### Search over strain along [100] under uniaxial stress for a target density in Ba2ZrTiO6 (Pmm2)

At which strain along [100] under uniaxial stress does the density of Ba2ZrTiO6 (Pmm2) come to 5.889 g/cm³, within 0.004 g/cm³? PET-OMat-S calculations in UPET 0.3.1 were used to find out. Runs were restricted to -1.6, -0.8, 0, +0.8 and +1.6 %.

Run one was done at +0.8 % and gave 5.867 g/cm³. Because stretching a crystal usually lowers its density, and because the value so far was too low, the search continued with −0.8 %. This run gave 5.911 g/cm³. A straight line through the last two runs reached the target at about 0.00 %. The nearest available setting was 0 %, which gave 5.889 g/cm³. That value lay within the tolerance, and the search was closed.